Search among 15 films that contain gallium for an ionisation energy of 4.854 eV within 0.080 eV, calculating one candidate at a time with PBEsol in VASP 6.6.1.

Earlier calculations give the band gap of each candidate:

```
candidate          crystal structure                     film  band gap (eV)
Ga3SbAs2(10-10)                    –  10 Å, Sb at the surface          0.202
AlGaS3(010)                       Cc                    9.6 Å          2.070
SrAlGaSe4(101)                P4/nbm                    7.2 Å          1.935
ScGaO3(10-10)               P6_3/mmc                    8.6 Å          1.428
Ga2In3AsP4(010)                 Imm2                    8.1 Å          0.932
Ga4InAs2P3(11-20)                R3m                    7.9 Å          1.073
GaAlN2(100)                    P-4m2                   14.1 Å          2.066
Ga2In3SbAs4(100)                Imm2                    4.2 Å          0.938
AlGaSbP(11-20)                  P3m1                   16.4 Å          0.373
Li2Ga2Se3S(010)                   Cm                    7.9 Å          1.366
LiGaO2(100)                   Pna2_1                   13.5 Å          1.980
Ga2BiAs(11-20)                   R3m                    8.5 Å          0.515
Al2Ga3P4N(11-20)                 R3m                    3.7 Å          2.262
GaAs(110)                zinc blende                   18.1 Å          0.761
La3Ga3S2O7(100)                    –    8 Å, S at the surface          1.751
```

In earlier results for films that contain gallium, the ionisation energy is mostly higher when the band gap is larger. This is used to pick candidates.

LiGaO2(100) first: 5.733 eV. To bring the result down, Ga4InAs2P3(11-20) was tried, having a smaller band gap of 1.073 eV. It gives 5.176 eV. By a straight line through the last two points, the target lies near 0.549 eV in band gap. Ga2BiAs(11-20) (0.515 eV) is nearest and gives 4.420 eV. Linear estimate from the last two results: band gap about 0.835 eV. Closest remaining is GaAs(110), at 0.761 eV, giving 4.896 eV. It is within tolerance, so this is the crystal sought.